Finding the biaxial strain in the (001) plane that gives NbMo3As4 (Pm) the wanted density

I want to find the biaxial strain in the (001) plane at which the density of NbMo3As4 (Pm) reaches 8.53 g/cm³, within 0.01 g/cm³, using PET-MAD-S 1.6 calculations in UPET. I can only run the calculations at -1, -0.5, 0, +0.5 and +1 %.

I started at 0 % and got 8.43 g/cm³.

So far the result is too low. I know that stretching a crystal usually lowers its density, so the next setting to try was -0.5 %. It gave 8.48 g/cm³.

The linear estimate from the last two runs is about -1.00 %. I used -1 %, the closest setting, and got 8.53 g/cm³.

Good enough: the result is within tolerance, and I made three runs in total.

I list every run so far below, in the order in which it was made.

| strain (%) | density (g/cm³) |
|---|---|
| 0 | 8.43 |
| -0.5 | 8.48 |
| -1 | 8.53 |